Which strain along [0001] under uniaxial stress gives Ta6CN2 (P312) a volume per atom of 13.035 Å³, to within 0.010 Å³? This is determined by calculations with LDA in VASP. The choice of setting is restricted to -1.2, 0, +1.2 and +2.4 %.

At +1.2 %, the result is 13.130 Å³. The search moves to -1.2 %, because the value is too high and stretching a crystal usually gives it more volume. At -1.2 % the result is 12.999 Å³.

A linear estimate from the last two runs puts the target near -0.5 %. The next run is at 0 %, the closest setting available, and gives 13.065 Å³. Result: no setting within tolerance. Best available is 0 % at 13.065 Å³. The target of 13.035 Å³ falls between -1.2 % and 0 %, and a linear fit between them gives about -0.5 %.